### Setting the biaxial strain in the (110) plane to hit a target in-plane stress for Ba2HfO4 (I4/mmm)

I looked for the biaxial strain in the (110) plane at which Ba2HfO4 (I4/mmm) has an in-plane stress of -1.163 GPa, within 0.200 GPa. The runs used PBEsol in CP2K. Keep in mind that the settings are limited to -1, -0.5, +0.5 and +1 %.

I started at +0.5 %. That gave 1.110 GPa.

The value is too high. From physics, more stretching needs more tensile stress. So the next run uses -0.5 %. The result is -1.194 GPa. This lies within the tolerance of the target. The search took two runs.